Among 12 crystals that contain tellurium, we look for one with a volume per atom of 25.78 Å³, to within 0.60 Å³. Each candidate is calculated in turn with PET-OMat-S, using UPET.

Each candidate's mean atomic mass is known in advance. Here they are.

| candidate | mean atomic mass (u) |
|---|---|
| ZrPdTe4 (P-3m1) | 118 |
| Ba2Sr2TeSe3 (P4mm) | 102 |
| Mg4TeO7 (F-43m) | 28 |
| Ge3SnTe4 (Cm) | 106 |
| YFeTe3 (cubic perovskite) | 106 |
| Lu3Sc5Te (P-62m) | 97 |
| Ti5Te2Se2 (C2/m) | 72 |
| Zn2Sn2TeSe3 (Pmmm) | 92 |
| TaWTe8 (P422) | 139 |
| GeSn4Te4S (R3m) | 109 |
| Lu2GeTe (I-42d) | 138 |
| Cd5Te3Se2 (I-4m2) | 110 |

For crystals that contain tellurium, earlier results suggest that where the mean atomic mass is higher, the volume per atom is mostly larger as well. That points us toward the next candidate. The first candidate is Cd5Te3Se2, and its volume per atom comes out as 33.66 Å³. We are above the target, so we move to a lower mean atomic mass and take Ti5Te2Se2 (72 u). The result is 19.98 Å³. From a linear estimate based on the last two results, the target lies at a mean atomic mass of about 88 u. The nearest remaining candidate, Zn2Sn2TeSe3 with 92 u, gives 25.17 Å³. Treating the last two results as lying on a straight line, we expect the target near a mean atomic mass of 94 u. We take Lu3Sc5Te, whose mean atomic mass of 97 u is closest, and get 25.95 Å³. This crystal satisfies the requirement, and we can stop after four runs.